The question addressed here is what strain along [100] under uniaxial stress gives Na4SeSO8 (F222) a minimum direct gap of 6.025 eV, allowing a deviation of 0.005 eV. It is answered by calculations with HSE06+D3(BJ) in VASP. All calculations start from structures relaxed with r2SCAN. Calculations are available only at -3.6, -2.4, -1.2 and 0 %.

The value obtained at 0 %, the starting point, is 5.954 eV. The value from the first run, taken at an end of the range, was too low. Since the search cannot go further in that direction, it proceeds to −2.4 %, where the value is 6.026 eV. This result is close enough to the target, within the stated tolerance, and the search ends at this point. By interpolation between the calculated points, the value 6.025 eV corresponds to approximately −2.37 %.